Matching a band gap specification within crystals of space group P3m1

To find which of 13 crystals of space group P3m1 reaches a band gap of 0.60 eV (within 0.07 eV), candidates were run one by one with PBEsol0 in PySCF. Before these calculations, all structures were relaxed using PBE+D3(BJ).

For guidance, the table gives the already known mean atomic mass of every candidate.

| candidate | mean atomic mass (u) |
|---|---|
| Ga4Se3S | 68 |
| SnSeS | 77 |
| Cd2AsI | 107 |
| SiSeS | 46 |
| HfSnSe2S2 | 87 |
| In4TeSeS2 | 91 |
| In4Se3S | 91 |
| W2SeS3 | 90 |
| Zn2NCl | 45 |
| Cd2AsCl | 84 |
| Al4Se3S | 47 |
| TiAsCl | 53 |
| Cd2AsBr | 95 |

Within crystals of space group P3m1, the mean atomic mass and the band gap have tended to move in opposite directions: those with a higher mean atomic mass mostly have a smaller band gap. This informs the choice.

Starting with Zn2NCl gives a band gap of 1.62 eV. The value is above target. A higher mean atomic mass should help, so Cd2AsCl (mean atomic mass 84 u) was run next and gives 0.61 eV. Target of 0.60 eV met. This crystal is the one the search was after.